We search 11 films with (110) faces that contain selenium for an electron affinity of 4.207 eV, within 0.100 eV, running r2SCAN in the unnamed code on a single candidate at each step.

The table below collects the band gap of the candidates from earlier calculations.

| candidate | crystal structure | film | band gap (eV) |
|---|---|---|---|
| KNaSe(110) | half-Heusler | 10.3 Å | 2.356 |
| SnSeS(110) | Imma | 8.0 Å | 1.001 |
| InAgSe2(110) | I-42d | 12.9 Å | 1.175 |
| NaLuSeS(110) | I4_1md | 11.9 Å | 2.525 |
| CdSe(110) | zinc blende | 11.0 Å | 1.653 |
| La2SeNF(110) | C2/m | 11.4 Å | 2.330 |
| AlAgSe2(110) | I-42d | 6.4 Å | 1.947 |
| Sn3TeSe3S2(110) | – | 8 Å, Te at the surface | 0.641 |
| Mg5Zn5Te6Se4(110) | – | 11 Å, Se at the surface | 2.252 |
| HgCdSe2(110) | Pmn2_1 | 11.4 Å | 1.007 |
| Pb7SeS6(110) | C2/m | 8.3 Å | 1.435 |

The choice follows a trend in earlier results for films with (110) faces that contain selenium: where the band gap is larger, the electron affinity is mostly smaller.

We start with Mg5Zn5Te6Se4(110), which gives 3.449 eV. Since the value is too low, the next choice is AlAgSe2(110), with a smaller band gap of 1.947 eV. The calculation returns 4.156 eV. This crystal matches the target of 4.207 eV, so no further candidate is needed.